Finding the biaxial strain in the (10-10) plane that gives Cr2CN (P-6m2) the right mean nearest-neighbour distance

The aim here is to find the biaxial strain in the (10-10) plane at which the mean nearest-neighbour distance of Cr2CN (P-6m2) reaches 2.026 Å, within 0.001 Å. Calculations with PET-OMat-S in UPET 0.3.1 provide the answer. Runs are available at -1.2, 0, +1.2 and +2.4 % and at no other settings.

Starting at 0 %, the calculation returns 2.022 Å. So far the result is too low. Physics offers a guide here: stretching a crystal usually moves its atoms apart. Following that hint, the next run uses +1.2 % and yields 2.026 Å. The run at +1.2 % gives 2.026 Å, close enough to 2.026 Å. The search is complete.